Target: a volume per atom of 17.540 Å³ (tolerance 0.050 Å³) for YBiSeO2 (Cmcm), adjusted through the biaxial strain in the (100) plane. Method: HSE06, the unnamed code. Calculations are available only at -1.2, 0, +1.2 and +2.4 %.

Starting at 0 %, the calculation gives 17.858 Å³. The result is too high. The side of the next step is fixed by the fact that stretching a crystal usually gives it more volume, and the run at −1.2 % gave 17.541 Å³. The deviation from the target of 17.540 Å³ is within the tolerance, and the search ends after two runs.